Search for a target effective electron mass among crystals that contain scandium

Which of 11 crystals that contain scandium comes to an effective electron mass of 1.366 mₑ, within 0.040 mₑ, was determined through successive PBE calculations in GPAW 26.7.0, one candidate per run.

The table below lists the candidates together with their band gap, taken from earlier calculations.

| candidate | band gap (eV) |
|---|---|
| ScAlCu2O4 (P2/m) | 1.928 |
| LaSc2AlO6 (R3) | 4.212 |
| ScInN2 (P-4m2) | 1.219 |
| ScAlN2 (R-3m) | 0.791 |
| YScAl2O6 (P-3m1) | 3.853 |
| Sc2AlIn3N6 (Cm) | 1.144 |
| LuMgScO4 (I4mm) | 2.654 |
| LaSc3Co4Te4 (P-43m) | 0.805 |
| ScTaPd2Sn2 (R3m) | 0.460 |
| ScBS3 (R-3c) | 1.351 |
| Sc3TaO7 (C222_1) | 3.427 |

The choice was guided by earlier results for crystals that contain scandium, in which a larger band gap usually accompanied a larger effective electron mass. A calculation for YScAl2O6, the first candidate, yields 0.420 mₑ. This is too low, so a crystal with a larger band gap is taken next: LaSc2AlO6, with a band gap of 4.212 eV. It gives 1.345 mₑ. Its result meets the target of 1.366 mₑ within the tolerance, which identifies it as the crystal sought.